Which of the 9 films that contain oxygen has an electron affinity of 4.3 eV, to within 0.2 eV? The electron affinity is calculated for one candidate at a time with LAK in VASP. All structures were first relaxed with LDA and then used unchanged in the calculations.

For reference, the table below lists the band gap of every candidate, taken from earlier calculations.

| candidate | crystal structure | film | band gap (eV) |
|---|---|---|---|
| TaNO(001) | P2_1/c | 10.1 Å | 2.26 |
| Ta2O5(001) | C2/m | 13.8 Å | 2.81 |
| HfSnO4(100) | Cmmm | 13.4 Å | 2.16 |
| ZrSi3O8(100) | Cmmm | 8.9 Å | 2.73 |
| CaZrO3(11-20) | P3m1 | 7.1 Å | 3.87 |
| Ge3S2O4(101) | – | 7 Å, S at the surface | 1.71 |
| NaCNO(11-20) | R3m | 6.9 Å | 5.05 |
| Ge3Se2O4(101) | – | 7 Å, Se at the surface | 1.16 |
| GeO2(101) | – | 7 Å, O at the surface | 1.92 |

The search draws on a trend seen in earlier results for films that contain oxygen, where a larger band gap mostly comes with a smaller electron affinity.

1. The calculation for TaNO(001), the first candidate, yields an electron affinity of 4.9 eV.
2. The result lies above the target. We therefore move to a larger band gap and try ZrSi3O8(100) (2.73 eV), which gives 4.3 eV.

With this result inside the tolerance, the crystal sought has been found.